# Which biaxial strain in the (100) plane sets the in-plane stress of In2AsP (P-4m2) to a given value

Calculations with GFN1-xTB in tblite 0.8.0 were used to find the biaxial strain in the (100) plane at which the in-plane stress of In2AsP (P-4m2) is 1.73 GPa, within 0.20 GPa. The setting can only take the values -2, -1, +1 and +2 %.

At -2 % the result is -1.77 GPa. The value so far is too low. Since more stretching needs more tensile stress, the next setting to try is +1 %, which gives 0.92 GPa. A straight line through the last two runs hits the target at about +1.9 %. The nearest available setting is +2 %, which gives 1.86 GPa. The target was 1.73 GPa, and this result is within the tolerance, which ends the search.